Films with (001) faces that contain oxygen screened for a target electron affinity

The task is to find, among 13 films with (001) faces that contain oxygen, one whose electron affinity equals 5.52 eV within 0.10 eV. Calculations with LDA in Quantum ESPRESSO are done one candidate at a time. A prior relaxation with r2SCAN provided the crystal structures.

Each candidate's band gap is available from earlier calculations. These values appear in the table that follows.

| candidate | crystal structure | film | band gap (eV) |
|---|---|---|---|
| GeO2(001) | P4_12_12 | 10.8 Å | 2.123 |
| CaSO4(001) | Cmcm | 10.5 Å | 5.489 |
| BaGeO3(001) | P2_12_12_1 | 19.3 Å | 3.324 |
| LiScO2(001) | P4_12_12 | 9.9 Å | 3.432 |
| SiGeO4(001) | P-42_1m | 5.6 Å | 2.922 |
| TaNO(001) | P2_1/c | 10.3 Å | 1.805 |
| TaAlO4(001) | P2/c | 7.3 Å | 2.925 |
| NaReO4(001) | I4_1/a | 11.5 Å | 3.470 |
| SnO2(001) | Fd-3m | 8.9 Å | 1.117 |
| ZrGeO4(001) | I4_1/a | 10.5 Å | 3.797 |
| Al2Ge2O7(001) | C2/c | 9.1 Å | 3.413 |
| NaSbO2(001) | C2/c | 10.9 Å | 1.684 |
| LiInSi2O6(001) | C2/c | 10.1 Å | 1.606 |

The choice is guided by a trend. For films with (001) faces that contain oxygen, those with a larger band gap mostly show a smaller electron affinity.

The starting candidate is TaAlO4(001). The value obtained is 4.01 eV.

The result lies below the target. We therefore turn to a crystal with a smaller band gap: LiInSi2O6(001), at 1.606 eV. Its value is 4.72 eV.

This is too low. The next candidate should have a smaller band gap. We take SnO2(001), with a band gap of 1.117 eV. It gives 5.55 eV.

This crystal meets the requirement, and the search ends.